## Finding the biaxial strain in the (111) plane that gives AlSb (zinc blende) a target density

The goal is a density of 4.042 g/cm³, within 0.009 g/cm³, for AlSb (zinc blende), and the setting we vary is the biaxial strain in the (111) plane. All runs use PBE in ABINIT. Because runs can only be done at 0, +1, +2 and +3 %, the question has to be settled at one of these settings.

The search begins at +2 %, where the value is 3.977 g/cm³. Our current value is too low. Physics points the way here: stretching a crystal usually lowers its density. Following that, we moved to 0 % and obtained 4.097 g/cm³. Fitting a straight line through the two most recent results gives about +0.9 %, and the nearest setting, +1 %, yields 4.036 g/cm³. That is close enough to the target of 4.042 g/cm³, and no further runs are needed.

The table below lists every run described above, in the order they were carried out.

\begin{tabular}{lr}
\hline
strain (\%) & density (g/cm³) \\
\hline
2 & 3.977 \\
0 & 4.097 \\
1 & 4.036 \\
\hline
\end{tabular}